Calculations with r2SCAN in GPAW, one candidate at a time, are used to find which of 12 films with (110) faces has an ionisation energy of 3.014 eV, allowing 0.200 eV. The geometry of each crystal came from an earlier relaxation with PBEsol, a method other than the one used for the values here.

Earlier calculations already provide the band gap of each candidate, listed in the table below.

```
candidate	crystal structure	film	band gap (eV)
YScN2(110)	P4/mmm	11.7 Å	0.39
TlCuSe2(110)	I-42d	6.2 Å	0.36
PbTe(110)	rock salt	9.1 Å	1.07
Si3Ge(110)	Pmn2_1	10.4 Å, H-capped	1.58
HfC(110)	zinc blende	8.8 Å	0.17
Cs2PdF6(110)	Fm-3m	9.5 Å	2.56
TiSnSe4(110)	Imma	5.2 Å	0.69
ZnTe(110)	zinc blende	17.2 Å	2.19
CdTe(110)	–	9 Å, Te at the surface	1.90
GaP(110)	zinc blende	3.8 Å	2.15
LiAlH4(110)	P-43m	5.7 Å	5.13
GaCuSe2(110)	I-42d	3.9 Å	2.12
```

The choice is guided by a trend seen in earlier results for films with (110) faces: those with a larger band gap mostly have a higher ionisation energy as well. To start with, GaCuSe2(110) is calculated and gives 5.726 eV. Since the value is above the target, the search moves to a crystal with a smaller band gap, namely HfC(110) (0.17 eV), which gives 3.097 eV. The result sits close enough to the target to settle the matter, and the search ends with this crystal after two runs.